Target: a lattice parameter b of 12.03 Å for InI (Cmcm), within 0.03 Å. Setting: pressure. Method: PBEsol in VASP. The available settings are limited to 0, 1, 2, 3 and 4 GPa.

We start at 0 GPa, which gives 12.46 Å. So far the result is too high, and pressure usually shortens the lattice parameters. That points to 1 GPa, and the run there gives 12.29 Å. Right direction, but still short of the target. The next run is further along, at 2 GPa, and gives 12.15 Å. A straight line through the last two runs reaches the target at about 2.9 GPa. The nearest available setting is 3 GPa, which gives 12.04 Å. That is within tolerance of the target, so the search stops here after four runs.